**Setting the volume per atom to reach a chosen pressure in Ga (bcc)**

At which volume per atom does the pressure of Ga (bcc) come to -1.4 GPa? We accept results within 0.4 GPa. The calculations use RPBE in the unnamed code. The runs are limited to 17.526, 19.12, 19.916, 20.713 and 21.51 Å³.

The first run is at 19.916 Å³. It gives 0.0 GPa.

It is known that a smaller volume means a higher pressure. The current value is too high, so the next setting was 20.713 Å³. This run gave -1.5 GPa.

That is close enough to the target of -1.4 GPa. The search stops here.